This search looked for a crystal among 11 crystals that contain silicon with a mean nearest-neighbour distance of 2.602 Å, within 0.030 Å. The mean nearest-neighbour distance was computed one candidate at a time, with PBEsol in the unnamed code.

The known mean atomic mass of the candidates is listed in the next table.

```
candidate      structure  mean atomic mass (u)
Si7Ge5                Cm                    47
Si2GeSn5           I-42m                    90
CuAgHgSiTe4          I-4                   114
Si6GeC               R3m                    32
TaSi3C4             P3m1                    39
Nb3Ir3Si2GeSn         Pm                   110
TiSiO4            I4_1md                    23
HfBeSi          P6_3/mmc                    72
W2SiB              P-6m2                   102
Si2C                C2/m                    23
SiSnC2                Cm                    43
```

The choice was guided by earlier results for crystals that contain silicon, in which a higher mean atomic mass was mostly found together with a larger mean nearest-neighbour distance.

The search began with Nb3Ir3Si2GeSn. Its mean nearest-neighbour distance came out as 2.487 Å. To bring the value up, a candidate with a higher mean atomic mass was needed. The choice was CuAgHgSiTe4, at 114 u, and its result was 2.599 Å. This crystal was therefore the one sought, found after two runs.